The pressure is varied until the lattice parameter c of Y2O3 (P-3m1) equals 5.84 Å to within 0.01 Å. Each run is a calculation with PBE in VASP 6.6.1. The set of admissible settings is restricted to 0, 2.5, 5 and 10 GPa.

At 0 GPa, the starting point, the calculation returns 5.90 Å.

With the value too high, the relation that pressure usually shortens the lattice parameters determines the side on which to continue. The run at 2.5 GPa returns 5.84 Å.

The deviation from 5.84 Å is within the tolerance. The search is therefore complete after two runs.